We determine, through calculations with PBE in Quantum ESPRESSO, the thickness of a hydrogen-capped film with (111) faces at which the ionisation energy of C (diamond) equals 3.478 eV within 0.020 eV. Because the runs could be performed only at 6.2, 10.3, 14.4 and 18.6 Å, the search for the wanted value is restricted to these settings.

Starting at 14.4 Å, the calculation returns 3.522 eV. The result lies above the target, and with only one run the direction is unknown, so a second run follows at 18.6 Å, giving 3.471 eV. That is close enough to the target of 3.478 eV, and the search is complete after two runs.